**Finding the pressure that gives Cs2AgSbCl6 (Fm-3m) the wanted density**

This page tracks a search: what pressure brings the density of Cs2AgSbCl6 (Fm-3m) to 4.405 g/cm³, to within 0.030 g/cm³? The calculations use r2SCAN in VASP. We can run the calculations only at 0, 2, 4 and 6 GPa.

Our first run uses 0 GPa and returns 3.846 g/cm³.

The current value is too low. Physics tells us that pressure raises the density. On that basis we pick 2 GPa next and get 4.073 g/cm³.

A straight line through the last two runs reaches the target at about 4.9 GPa. The nearest available setting is 4 GPa, which gives 4.259 g/cm³.

Fitting a straight line to the last two runs puts the target near 5.6 GPa. We take 6 GPa, the closest setting, which yields 4.417 g/cm³.

The result falls within the tolerance, and we stop after four runs.

All runs from this page appear in the following table in the order in which they were made.

| pressure (GPa) | density (g/cm³) |
|---|---|
| 0 | 3.846 |
| 2 | 4.073 |
| 4 | 4.259 |
| 6 | 4.417 |